Which of 11 crystals that contain tin has a formation energy of −1.407 eV/atom, within 0.060 eV/atom? We calculate the formation energy with rev-vdW-DF2 in VASP, one candidate at a time.

Here is the mean atomic mass of each candidate. These values are already known.

| candidate | mean atomic mass (u) |
|---|---|
| GeSnTe2 (P4mm) | 111.6 |
| SnO2 (rutile) | 50.2 |
| Hf2Sn2Se3S5 (Pm) | 82.6 |
| Zr3SnS8 (Cm) | 54.1 |
| ZrMoSn2Se4S4 (P3m1) | 72.4 |
| WSnTe4 (P2/m) | 135.5 |
| GeSnPbC (R3m) | 102.6 |
| W2Sn2Te7Se (Pm) | 131.4 |
| SnTe (Cmcm) | 123.2 |
| Ge3SnSe2S2 (Imm2) | 69.8 |
| VMoSnSe6 (P3m1) | 82.2 |

To choose, we use what earlier results show for crystals that contain tin. Those with a higher mean atomic mass mostly have a higher formation energy as well.

First up is VMoSnSe6, with a formation energy of −0.408 eV/atom. The result is too high. We move to a lower mean atomic mass and take SnO2 (50.2 u). It gives −1.887 eV/atom. Using a straight line through the last two results, we aim for a mean atomic mass near 60.6 u. The best match left is Zr3SnS8, at 54.1 u. It gives −1.374 eV/atom. The search is over after three runs: this crystal is the one we were looking for.